The target is a Young's modulus of 268 GPa for AlRh (CsCl type), with a tolerance of 1 GPa. We vary the pressure and calculate each setting with PBEsol in VASP 6.6.1. The choice is limited to 0, 1.5, 3 and 6 GPa. Runs at other settings are not possible.

The search begins at 0 GPa, with a result of 260 GPa. Since the first run, at the very edge of the range, fell short of the target, the search could only move one way. The run at 1.5 GPa followed and returned 267 GPa. The result lies within the tolerance, which completes the search after two runs.